We have 15 crystals of four elements and want one with a formation energy of -0.92 eV/atom, give or take 0.10 eV/atom. The formation energy is calculated with PBE+D3(BJ), using VASP, for one crystal at a time.

Earlier calculations provide the mean nearest-neighbour distance for all candidates, listed here.

| candidate | structure | mean nearest-neighbour distance (Å) |
|---|---|---|
| CdSnSbP | R3m | 2.592 |
| ReMoP2Cl2 | P-6m2 | 2.501 |
| NbBi2SbI2 | P-6m2 | 3.070 |
| Ga7InSe7S | P3m1 | 2.474 |
| Pt4TeSe4S3 | Pm | 2.468 |
| Re3MoSe4S4 | Pm | 2.429 |
| Ti3VSe3S5 | P3m1 | 2.436 |
| VInSe2O2 | P-6m2 | 2.415 |
| TaReTeSe3 | P3m1 | 2.587 |
| V2Mo2TeS7 | P3m1 | 2.400 |
| ZrHf2Se2S4 | C2/m | 2.563 |
| GaBi5Te5Se4 | P3m1 | 2.954 |
| NaYI2F2 | R3m | 2.566 |
| NbSbAs2F2 | P-6m2 | 2.581 |
| LiYI2F2 | R3m | 2.462 |

We can use what is known about crystals of four elements. In earlier results, those with a larger mean nearest-neighbour distance mostly had a higher formation energy, and we choose the next candidate accordingly.

1. We start with Pt4TeSe4S3. Its formation energy is -0.40 eV/atom.
2. To bring the result down, we pick a crystal with a smaller mean nearest-neighbour distance, namely V2Mo2TeS7 at 2.400 Å. The calculation gives -0.88 eV/atom.

This result agrees with -0.92 eV/atom within the tolerance, and the search ends with this crystal after two runs.